At which share of Ca replaced by Pb does the Grüneisen parameter of CaF2 (fluorite) come to 1.92, within 0.04? I answered this with calculations using PBEsol in VASP. Only 0, 25, 50, 75 and 100 % can be used as settings.

I started at 100 %, which gives 2.57. First run: an extreme setting, and the value is too high. There is nothing further out in that direction, so the search moves the other way. 50 % gives 2.06. Drawing a straight line through the two most recent results puts the target at roughly 36 %. The nearest setting I can use is 25 %. It gives 1.91. This is within the tolerance of the target, so I stopped the search here.